For GaAs (zinc blende), we search for the shear strain between [110] and [001] that brings the band gap to 0.50 eV, within 0.01 eV. Each run uses PBE in FLEUR. The crystal structures come from an earlier relaxation with PBEsol. The available runs use 0, +1.5, +3 and +4.5 %, and nothing lies in between.

At +4.5 %, the first calculation yields 0.31 eV. The search starts at the end of the available range, but the value there is too low. As a result, every remaining candidate lies on one side, and +3 % comes next. It yields 0.37 eV. A linear estimate from the last two runs puts the target near −0.3 %. We run the nearest available setting, 0 %, and obtain 0.50 eV. This lies within the tolerance, so the search stops after three runs.

The table below lists every run described above, in the order in which we make them.

```
strain (%)  band gap (eV)
4.5                  0.31
3                    0.37
0                    0.50
```